Locating a crystal of required volume per atom among crystals that contain selenium

Which of 11 crystals that contain selenium has a volume per atom of 43.65 Å³, within 0.50 Å³? The volume per atom is calculated with PBE in VASP, one candidate at a time.

The mean atomic mass of each candidate is already known and listed below.

| candidate | mean atomic mass (u) |
|---|---|
| ZnBeSe2 (P-4m2) | 58.08 |
| GaInSe (P6_3/mmc) | 87.84 |
| Zr3SnSe (Cmmm) | 94.27 |
| Ge2Sb2Se (C2/m) | 93.55 |
| Mo3Se (Pm-3n) | 91.71 |
| WSbSe3 (cubic perovskite) | 108.50 |
| Be3CdSe4 (C2) | 56.92 |
| Ga2GeTeSe (P4mm) | 83.73 |
| BeSe3 (Im-3m) | 61.48 |
| Cs2NdSe (P4/mmm) | 122.26 |
| HfSn3Se8 (C2/m) | 97.20 |

The choice is guided by a trend seen in earlier results for crystals that contain selenium: where the mean atomic mass is higher, the volume per atom is mostly larger.

The first candidate is Mo3Se. Its volume per atom comes out as 15.66 Å³.

The value is too low. Moving to a higher mean atomic mass, we calculate Cs2NdSe, whose mean atomic mass is 122.26 u, and obtain 43.94 Å³.

Cs2NdSe meets the target with 43.94 Å³, after two runs.